# Locating the pressure at which AlCo (CsCl type) attains a given density

At which pressure does the density of AlCo (CsCl type) come to 6.601 g/cm³, to within 0.020 g/cm³? This question is addressed through vdW-DF-cx calculations carried out in VASP 6.6.1. Calculations can be carried out only at the following settings: 0, 5, 10 and 15 GPa.

The initial run was made at 5 GPa and produced 6.459 g/cm³. It is established that pressure raises the density. Given that the value so far is too low, the next setting to examine is 15 GPa, and its result is 6.745 g/cm³. A linear estimate from the last two results places the target at about 10.0 GPa. The run was made at 10 GPa, the closest setting available, and yielded 6.607 g/cm³. The result is within the tolerance, so no further runs are required.